For Na2CO3 (C2/m), we look for the share of Na replaced by Li at which the lattice parameter c equals 5.280 Å to within 0.030 Å. Each run uses r2SCAN in VASP. Calculations can be done at 0, 50, 75 and 100 % only, which sets the resolution of the answer.

The search begins at 0 %, which gives 5.910 Å. Run one was made at the edge of the available settings. Its value was too high, which leaves settings on one side only. Setting 75 % comes next and gives 5.525 Å.

The last step went the right way but not far enough, so we continue to 100 %. It gives 5.289 Å. This is within the tolerance, so the search stops here.